Screening of crystals of 5 elements for a target effective hole mass

Among 10 crystals of 5 elements, the one with an effective hole mass of 0.22 mₑ, within 0.05 mₑ, is sought. The effective hole mass is calculated for one candidate at a time with PBEsol in VASP 6.6.1.

The candidates are listed below together with their band gap, taken from earlier calculations.

\begin{tabular}{lrr}
\hline
candidate & structure & band gap (eV) \\
\hline
Zr6SnPbO8F12 & F-43m & 2.4 \\
Na3Al2AgB2S8 & C2 & 2.5 \\
ZrHfGeSnO8 & Pmmm & 1.3 \\
MgZnGaAgS4 & I-4 & 1.8 \\
MgZn2GaInO6 & Pm & 0.9 \\
Mg3Cd5Hg2Se8S2 & Pm & 0.4 \\
Zn2Cd2Te2SeS & P3m1 & 0.6 \\
LuY3Si6N8O6 & Cm & 2.7 \\
AlGaAg2Se2S2 & P-4 & 1.0 \\
ZrHfSnPb3O9 & P3m1 & 3.0 \\
\hline
\end{tabular}

Candidates were chosen with reference to earlier results for crystals of 5 elements, which show that a larger band gap mostly goes with a larger effective hole mass.

The calculation for MgZn2GaInO6, chosen as the first candidate, gives 0.86 mₑ.

Since the value is too high, the search moves to a smaller band gap. For Mg3Cd5Hg2Se8S2, with 0.4 eV, 0.17 mₑ is obtained.

This crystal is thus the one sought, and no further candidates were calculated. In total, two runs were made.